The question is which of 10 crystals of 5 elements has a transverse speed of sound of 3.248 km/s, within 0.070 km/s. The transverse speed of sound is calculated with MACE-MPA-0+D3(BJ) in MACE 0.3.16, one candidate at a time.

Known values of the volume per atom from earlier calculations are listed for all candidates.

| candidate | structure | volume per atom (Å³) |
|---|---|---|
| SrLi2TaNbO7 | P4/mmm | 12.0 |
| Zn2Cd2TeSe2S | P3m1 | 26.3 |
| YAl2Ga2InN6 | P1 | 12.5 |
| Y2AlGaIn2N6 | Pm | 11.9 |
| YScSiGeO7 | P1 | 12.8 |
| KLaHfSnO6 | P4/mmm | 13.7 |
| MgZn5Hg2Te4S4 | P1 | 25.5 |
| HfSiGe2N4O2 | P1 | 14.4 |
| Al3Ga2InAs5P | Cm | 23.2 |
| Ba2SrSi6N2O12 | P3 | 13.6 |

Guide for the search: earlier results for crystals of 5 elements. In these, the transverse speed of sound is mostly lower where the volume per atom is larger.

The first calculation is for YScSiGeO7. The result is 3.599 km/s. Too high. The next pick is HfSiGe2N4O2, whose volume per atom is larger, at 14.4 Å³. It gives 2.865 km/s. Linear estimate: volume per atom of about 13.6 Å³. Nearest remaining candidate: Ba2SrSi6N2O12, at 13.6 Å³. Result: 3.271 km/s. This is the crystal looked for. The search concludes.